# Young's modulus of crystals of four elements: search for a target value

Which of 14 crystals of four elements has a Young's modulus of 75.3 GPa, within 7.0 GPa? Candidates were calculated one at a time with SevenNet-0+D3(BJ) in SevenNet 0.13.0. For each candidate the formation energy was known from earlier calculations, as listed in the following table.

| candidate | formation energy (eV/atom) |
|---|---|
| MgZnCd2O4 (P3m1) | −1.5311 |
| LuAl2GaO6 (C2/m) | −2.9303 |
| Sc2ZnSe2S2 (Cmm2) | −1.3103 |
| ScGaIn2O6 (R-3) | −2.2039 |
| BaTaNO2 (P4mm) | −2.4495 |
| LaGa2BiO6 (R3) | −2.2124 |
| SrHf2PbO6 (Imm2) | −3.1033 |
| Bi4Te4SeS (P2/m) | −0.3361 |
| Zn2GeSnO6 (R3) | −1.6390 |
| MgCdHgO3 (Cm) | −1.3256 |
| Y2TaNbO8 (P-1) | −3.1737 |
| Be2HgSeS2 (Imm2) | −0.7009 |
| AlIn2AsN2 (Cm) | −0.1645 |
| InSbTeSe2 (R3m) | −0.3495 |

Among crystals of four elements, earlier results had shown that the Young's modulus was mostly lower where the formation energy was higher. The candidates were picked with this in mind.

The first candidate was LuAl2GaO6, with a Young's modulus of 196.1 GPa. The result was too high. Next came Sc2ZnSe2S2, with a higher formation energy of −1.3103 eV/atom, which gave 31.8 GPa. A linear estimate from the last two results pointed to a formation energy of about −1.7392 eV/atom. The nearest remaining candidate was Zn2GeSnO6 (−1.6390 eV/atom), which gave 107.8 GPa. A straight line through the last two results put the target at a formation energy of about −1.4984 eV/atom. Of the candidates left, MgZnCd2O4 came nearest, at −1.5311 eV/atom, and gave 70.6 GPa. This crystal met the target within the tolerance, so the search ended here.